Locating the biaxial strain in the (001) plane that yields a desired density for Na2Zn2SiSe (P4mm)

Using UPET 0.3.1 with PET-OMAD-S, we search for the biaxial strain in the (001) plane that brings the density of Na2Zn2SiSe (P4mm) to 3.72 g/cm³ within 0.01 g/cm³. No setting other than -3, -1.5, 0, +1.5 and +3 % can be sampled.

Starting from 0 %, the calculation gives 3.85 g/cm³. The value obtained so far is too high. It is known that stretching a crystal usually lowers its density, so the search moves to +1.5 % and obtains 3.78 g/cm³.

A straight line through the last two runs reaches the target at about +2.8 %. The nearest available setting, +3 %, gives 3.72 g/cm³. No further adjustment is required, as this result meets the tolerance.